The minimum direct gap of crystals of three elements: a search for a target value

Which crystal should we pick? The candidates are 11 crystals of three elements. The goal is a minimum direct gap of 4.26 eV, within 0.20 eV. We compute the minimum direct gap of each candidate separately, with evGW@r2SCAN in VASP 6.6.1. The structures used here were not relaxed with the same method. They had been relaxed with r2SCAN first.

The table below lists the mean atomic mass of each candidate. These values are already known.

```
candidate          mean atomic mass (u)
Sn2PbTe3 (P-3m1)                    138
Ga3InAs4 (P-43m)                     78
AlB2N3 (Imm2)                        15
AlGa2N3 (Imm2)                       35
AlCuS2 (P6_3/mmc)                    39
ZnPbSe2 (Pmn2_1)                    108
Na3AsS4 (I-42m)                      34
MgZnO2 (R3m)                         30
Hf3SnO8 (P2)                         65
ZnBeSe2 (Pmn2_1)                     58
AlAuS2 (P6_3/mmc)                    72
```

For crystals of three elements, past results show a trend. When the mean atomic mass is higher, the minimum direct gap is mostly smaller. We let this guide the search.

The first candidate is AlAuS2. Its minimum direct gap comes out at 3.06 eV. With the result below the target, the search moved to AlCuS2, whose mean atomic mass is lower at 39 u, and obtained 2.83 eV. Against expectation, AlCuS2 moved us away from the target. The mean atomic mass does not settle everything. We continue the search. To bring the value up, the next candidate has a lower mean atomic mass: AlB2N3 (15 u). The result is 5.27 eV. Fit a straight line to the last two points. The target falls at a mean atomic mass of roughly 25 u. We pick MgZnO2 (30 u), the nearest one left. We get 4.36 eV. That is our crystal. In total we made four runs.